We wish to determine the pressure for which ZnSe (zinc blende) has a density of 5.502 g/cm³, allowing a tolerance of 0.010 g/cm³. Each trial is a calculation with PBEsol, carried out in VASP. Only the settings 0, 1, 2 and 3 GPa may be used for runs. Intermediate values are not accessible.

The calculation at 0 GPa, our starting point, gives 5.350 g/cm³.

We know from physics that pressure raises the density. With the present value too low, the appropriate next setting is 2 GPa, and the calculation there gives 5.504 g/cm³. This value is close enough to 5.502 g/cm³, and the search is complete after two runs.